Which of 10 nitrogen vacancies in crystals that contain nitrogen has a defect formation energy of 3.281 eV, within 0.080 eV? Runs with PBE in VASP 6.6.1 test one candidate at a time.

The candidates and their maximum shift of a host atom, as known from earlier calculations, are as follows.

```json
[
  {"candidate": "Mg4ZrSi2SnN8", "crystal structure": "P1", "defect": "N vacancy (site 8 of 8), cell of 31 atoms", "max. shift of a host atom (Å)": 0.08},
  {"candidate": "Ga2InN3", "crystal structure": "P3m1", "defect": "N vacancy (site 2 of 6), cell of 35 atoms", "max. shift of a host atom (Å)": 0.11},
  {"candidate": "TaNb5N6", "crystal structure": "Pmm2", "defect": "N vacancy (site 3 of 4), cell of 23 atoms", "max. shift of a host atom (Å)": 0.02},
  {"candidate": "YScAlN3", "crystal structure": "P3m1", "defect": "N vacancy (next to 3 Sc and 3 Y), cell of 23 atoms", "max. shift of a host atom (Å)": 0.06},
  {"candidate": "AlGa3In4N8", "crystal structure": "P-4", "defect": "N vacancy (next to 1 Ga and 3 In), cell of 31 atoms", "max. shift of a host atom (Å)": 0.22},
  {"candidate": "Al3Ga2InN6", "crystal structure": "P3m1", "defect": "N vacancy (site 4 of 6), cell of 35 atoms", "max. shift of a host atom (Å)": 0.19},
  {"candidate": "TaNbN2", "crystal structure": "Pm", "defect": "N vacancy (next to 5 Ta), cell of 23 atoms", "max. shift of a host atom (Å)": 0.09},
  {"candidate": "AlAuC2N4", "crystal structure": "C2/m", "defect": "N vacancy (site 1 of 2), cell of 23 atoms", "max. shift of a host atom (Å)": 0.60},
  {"candidate": "ScAlInN3", "crystal structure": "P3m1", "defect": "N vacancy (next to 3 In and 3 Sc), cell of 23 atoms", "max. shift of a host atom (Å)": 0.07},
  {"candidate": "AlN", "crystal structure": "wurtzite", "defect": "N vacancy, cell of 47 atoms", "max. shift of a host atom (Å)": 0.08}
]
```

Earlier data on nitrogen vacancies in crystals that contain nitrogen: maximum shift of a host atom and defect formation energy mostly move in opposite directions. So a larger maximum shift of a host atom points to a lower defect formation energy. This guides the selection. The first candidate, the N vacancy in YScAlN3, gives 3.832 eV. Above the target. Next candidate: the N vacancy in Ga2InN3, with a larger maximum shift of a host atom of 0.11 Å. Result: 3.115 eV. A straight line through the last two results puts the target at a maximum shift of a host atom of about 0.10 Å. Closest among those left is the N vacancy in TaNbN2 (0.09 Å), which gives 3.291 eV. This crystal meets the target. The search is complete.